At which pressure does the density of states near the Fermi level of Sc (hcp) come to 1.83 states/eV per atom, give or take 0.01 states/eV per atom? We answer this with PW91 runs in FLEUR. The structures used here were relaxed with PBEsol first. The available settings are limited to 0, 1.5, 3 and 6 GPa, and the answer must be sought among these.

At 6 GPa the first run comes out at 1.75 states/eV per atom. First run was at the edge of the available settings, and the value fell short. That leaves only settings on one side to try. Running 1.5 GPa next: 1.87 states/eV per atom.

The linear estimate says about 3.0 GPa. We ran the nearest available setting, 3 GPa, and got 1.83 states/eV per atom. That is within the tolerance, so the search stops here after three runs.